Which of 11 crystals that contain nitrogen has a minimum direct gap of 4.9 eV, to within 0.1 eV, is determined by calculating one candidate after another with vdW-DF-cx in SIESTA. All calculations were performed on structures previously relaxed with PBE. Known values of the mean atomic mass are collected for every candidate in the table below.

<table>
<tr><th>candidate</th><th>structure</th><th>mean atomic mass (u)</th></tr>
<tr><td>ZnSnN2</td><td>Pna2_1</td><td>53.03</td></tr>
<tr><td>Sc5AlN6</td><td>P31m</td><td>27.98</td></tr>
<tr><td>Sc2Al2BN5</td><td>R3m</td><td>22.47</td></tr>
<tr><td>Al2In2BN5</td><td>R3m</td><td>36.44</td></tr>
<tr><td>Hf3Si3N8</td><td>P-6</td><td>52.27</td></tr>
<tr><td>SiGe5N8</td><td>I-4</td><td>35.95</td></tr>
<tr><td>Zr3Sn3N8</td><td>R-3m</td><td>52.99</td></tr>
<tr><td>AlBN2</td><td>P3m1</td><td>16.45</td></tr>
<tr><td>ScInN2</td><td>R-3m</td><td>46.95</td></tr>
<tr><td>MgSiN2</td><td>I-42d</td><td>20.10</td></tr>
<tr><td>Zr3Si3N8</td><td>P-6</td><td>33.57</td></tr>
</table>

The choice of the next candidate was guided by earlier results for crystals that contain nitrogen, according to which the minimum direct gap mostly falls as the mean atomic mass rises.

The search is started with SiGe5N8, which gives 2.0 eV. This result is too low, so a crystal with a lower mean atomic mass is taken next: AlBN2, with a mean atomic mass of 16.45 u. It gives 4.9 eV. As this value lies within the tolerance of the target, the search among the crystals was concluded with this candidate.